The aim is to find which of 13 crystals of the NiAs type has a maximum zone-centre phonon frequency without LO shift of 207.5 cm⁻¹, within 10.0 cm⁻¹. The maximum zone-centre phonon frequency without LO shift is calculated for one candidate at a time with r2SCAN in the unnamed plane-wave code. The following values of the volume per atom come from earlier calculations on the candidates.

<table>
<tr><th>candidate</th><th>volume per atom (Å³)</th></tr>
<tr><td>TiGe</td><td>17.91</td></tr>
<tr><td>MgTe</td><td>26.32</td></tr>
<tr><td>NbTe</td><td>21.69</td></tr>
<tr><td>BaO</td><td>20.54</td></tr>
<tr><td>GaAs</td><td>19.11</td></tr>
<tr><td>GeSn</td><td>24.11</td></tr>
<tr><td>MnSe</td><td>19.73</td></tr>
<tr><td>RhPb</td><td>20.61</td></tr>
<tr><td>TiS</td><td>14.83</td></tr>
<tr><td>NiAs</td><td>14.09</td></tr>
<tr><td>NbN</td><td>10.66</td></tr>
<tr><td>RhSn</td><td>19.03</td></tr>
<tr><td>FeS</td><td>12.22</td></tr>
</table>

The candidates are crystals of the NiAs type. For such crystals of the NiAs type, earlier results link a larger volume per atom with a lower maximum zone-centre phonon frequency without LO shift in most cases. The choice relies on this link.

GaAs is calculated first and gives 161.2 cm⁻¹. The result is too low, so the next candidate has a smaller volume per atom: TiGe, at 17.91 Å³. It gives 307.6 cm⁻¹. On a linear estimate, the target corresponds to a volume per atom of about 18.73 Å³. Among the candidates not yet tried, RhSn is closest with 19.03 Å³. Its result is 205.7 cm⁻¹. This crystal is the one that was looked for, and the search ends here.